At which strain along [0001] under uniaxial stress does the density of Ti7CN6 (R-3m) reach 5.312 g/cm³, within 0.006 g/cm³? I answer this question with PET-OMat-S calculations in UPET. I can only run the calculation at the following settings: -2.4, -1.2, 0, +1.2 and +2.4 %.

My first run is at 0 %. The result is 5.271 g/cm³. My result is too low at this point. Since stretching a crystal usually lowers its density, the next setting should be -2.4 %. It gives 5.330 g/cm³. A straight line through the last two runs reaches the target at about -1.7 %. The nearest setting available is -1.2 %, which gives 5.300 g/cm³. Between the neighbouring settings -2.4 % and -1.2 % the result passes 5.312 g/cm³, but neither of them comes within the tolerance. Of the two, -1.2 % is closer, giving 5.300 g/cm³. If I draw a straight line between them, it meets the target at roughly -1.7 %.